For Si5Sn3 (Pm), the share of Sn replaced by Ge is varied until the Young's modulus reaches 97.8 GPa within 2.0 GPa. Each run is a GFN1-xTB calculation in tblite. No values are stored for settings other than 0, 33.3, 66.7 and 100 %.

The search opens with a run at 33.3 %, which gives 86.2 GPa. Too low so far. A single point cannot tell which way the value moves, so another run is made at 66.7 %, giving 93.5 GPa.

Drawing a straight line through the last two results puts the target near 86 %. The closest setting on offer, 100 %, gives 105.2 GPa. Although the target of 97.8 GPa lies between the results for 66.7 % and 100 %, no available setting reaches it within the tolerance. These two settings are neighbours. The closest result belongs to 66.7 %, at 93.5 GPa, and interpolating linearly gives about 79 % for the target.

Below is a record of each run described so far, listed in the order in which it was carried out.

| share replaced (%) | Young's modulus (GPa) |
|---|---|
| 33.3 | 86.2 |
| 66.7 | 93.5 |
| 100 | 105.2 |